**Search among crystals of space group Imm2 for a target minimum direct gap**

The question was which of 13 crystals of space group Imm2 had a minimum direct gap of 1.476 eV, within 0.100 eV. It was answered by revTPSS calculations in VASP 6.6.1, one candidate after another. Earlier calculations had already given the formation energy for every candidate, as shown in the following table.

```
candidate    formation energy (eV/atom)
LaScAl2O6                         -3.30
Zn2CdHg2S5                        -0.42
SiGeSn2O8                         -1.92
Zn3TeSeS                          -0.54
Zn2Hg2SnS5                        -0.34
MgZn2Hg2S5                        -0.61
Zr2SiGeO8                         -2.67
LaLuAl2O6                         -3.37
Al3Ga2As3P2                       -0.43
YAlGaN3                           -0.91
Zn2Hg2PbS5                        -0.36
Cd3TeSeS                          -0.47
Hf2SiGeO8                         -2.74
```

Candidates were chosen using a trend seen in earlier results for crystals of space group Imm2, where a higher formation energy mostly came with a smaller minimum direct gap. The first candidate was Zn2CdHg2S5, with a minimum direct gap of 0.704 eV. Since the value was too low, YAlGaN3 was calculated next, as its formation energy of -0.91 eV/atom was lower. The result was 1.448 eV. The value was within the tolerance, so this crystal was taken as the result of the search.